Here we look for a crystal with a longitudinal speed of sound of 4.77 km/s, within 0.07 km/s, among 14 crystals that contain nickel. One candidate at a time is calculated with MACE-MPA-0 using MACE. We already know the mean atomic mass of all candidates. It is listed below.

| candidate | structure | mean atomic mass (u) |
|---|---|---|
| Ni8Si7Ge | R3 | 46 |
| Al2Ni3Cu | P-6m2 | 49 |
| HfAlNi6 | P4/mmm | 70 |
| CoNi2Ge6 | Immm | 68 |
| La2Al4Ni3Ag3 | Amm2 | 74 |
| Fe2Ni3Pt3 | C2/m | 109 |
| ScNiPt4 | Cmmm | 147 |
| FeCo2Ni | Pmm2 | 58 |
| Y3ScNi4Sb4 | P-43m | 86 |
| Fe3Co2Ni | P2/m | 57 |
| CoNiSi | half-Heusler | 49 |
| Al3NiRhIr | P3m1 | 72 |
| MnCoNi2B2 | Fmm2 | 42 |
| MnFeNiPt | P4/mmm | 91 |

Here a trend helps: among crystals that contain nickel, a higher mean atomic mass mostly goes with a lower longitudinal speed of sound, according to earlier results. This guides which candidate to try next.

Starting with CoNiSi, the calculation yields 4.93 km/s. Because the result is too high, we choose Fe3Co2Ni, whose mean atomic mass of 57 u is higher. Its result is 6.03 km/s. The result for Fe3Co2Ni moved away from the target, against the rule of thumb. So mean atomic mass is not all that counts, and the search continues. Because the result is too high, we choose Fe2Ni3Pt3, whose mean atomic mass of 109 u is higher. Its result is 4.73 km/s. This is the crystal we were looking for, so the search is finished.